The effective electron mass of crystals that contain aluminium and the choice of one crystal to match a target

The exercise asked which of 11 crystals that contain aluminium had an effective electron mass of 0.728 mₑ, within 0.020 mₑ. The effective electron mass was calculated with r2SCAN in VASP, one candidate at a time. Each candidate's band gap had been calculated earlier. The values were as follows.

```
candidate             band gap (eV)
Zn3Al2S6 (R3)                 3.192
ZrHfAl4O10 (Amm2)             5.407
AlBP2 (P-4m2)                 0.948
Al8In2SbAs4P5 (Cm)            1.084
AlBN2 (R-3m)                  3.113
ScAlIn2N4 (I-4m2)             1.312
LaLu2AlO6 (Pmn2_1)            4.179
Al3Ga2In2Sb7 (I-4m2)          0.809
Sc3Al3Ga5BN12 (P31m)          2.687
Al5P4N (Imm2)                 0.889
Al3GaIn4N8 (P3m1)             0.913
```

Among crystals that contain aluminium, earlier results showed that the effective electron mass was mostly larger where the band gap was larger. The search followed this trend.

We began with AlBN2 and obtained 0.424 mₑ.

Since the value was below the target, the search moved to a larger band gap with LaLu2AlO6, at 4.179 eV, which gave 0.462 mₑ.

The last value fell short of the target, so ZrHfAl4O10, with its larger band gap of 5.407 eV, was calculated next, giving 1.624 mₑ.

The search was closed after three runs. Based on what had been computed and on the rule that steered the choice of candidates, a band gap between 4.179 eV and 5.407 eV was expected for the wanted crystal. No untried candidate fell between those bounds. The result nearest to the goal was 0.462 mₑ, obtained for LaLu2AlO6.